This search concerns ZnS (P6_3mc): which biaxial strain in the (0001) plane gives a volume per atom of 19.24 Å³, within 0.04 Å³? Each run is a PBEsol calculation in VASP 6.6.1. The settings available for the runs are 0, +1, +2 and +3 %, and no others.

At +1 %, the first result is 19.49 Å³. So far the result is too high. We know that stretching a crystal usually gives it more volume, so the next run uses 0 %. It gives 19.24 Å³. The value lies within the tolerance of the target, so no further runs are needed.